The density of Sr2TiNbO6 (P4/mmm) depends on the strain along [100] under uniaxial stress. Target: 5.17 g/cm³, tolerance 0.01 g/cm³. Each run is a SevenNet-0 calculation in SevenNet. We can run at -3, -1.5, 0, +1.5 and +3 % and at no other setting.

Run 1 at 0 % gives 5.25 g/cm³. The last result was too high. The next step follows because stretching a crystal usually lowers its density. It is +1.5 %, which gives 5.21 g/cm³. A straight line through the last two runs reaches the target at about +3.0 %. The nearest available setting is +3 %. It gives 5.17 g/cm³. This falls within the tolerance, and the search is done.